This entry searches 9 copper-doped crystals for one with a substitution energy of 2.57 eV, within 0.09 eV. Each candidate is calculated in turn with PBEsol in the unnamed plane-wave code.

The table below lists the distance to the site's neighbours of each candidate, taken from earlier calculations.

```
candidate   crystal structure                      defect  mean distance to neighbours (Å)
CdHgTeS                   R3m  Cu-doped, cell of 28 atoms                           2.4500
HgTe              zinc blende  Cu-doped, cell of 32 atoms                           2.5505
Mn2CoIrGe2              P-6m2  Cu-doped, cell of 36 atoms                           2.5872
CoNi3Si8                 Cmmm  Cu-doped, cell of 24 atoms                           2.3833
MoN                    P6_3mc  Cu-doped, cell of 32 atoms                           2.1901
TiO2                 I4_1/amd  Cu-doped, cell of 54 atoms                           1.9236
ZrNi2Si2               I4/mmm  Cu-doped, cell of 25 atoms                           2.2946
Ga5Ni                  I4/mcm  Cu-doped, cell of 24 atoms                           2.5983
Zr2InPd2Sb              I-42d  Cu-doped, cell of 24 atoms                           2.6960
```

For copper-doped crystals, earlier results point to a simple pattern: the distance to the site's neighbours and the substitution energy tend to move in opposite directions. A larger distance to the site's neighbours mostly means a lower substitution energy, and the choice follows from that. First up is Cu-doped ZrNi2Si2, with a result of 0.75 eV. To bring the value up, a crystal with a smaller distance to the site's neighbours is needed. Cu-doped MoN, with a distance to the site's neighbours of 2.1901 Å, gives 2.52 eV. So this is the crystal in question, and the search stops after two runs.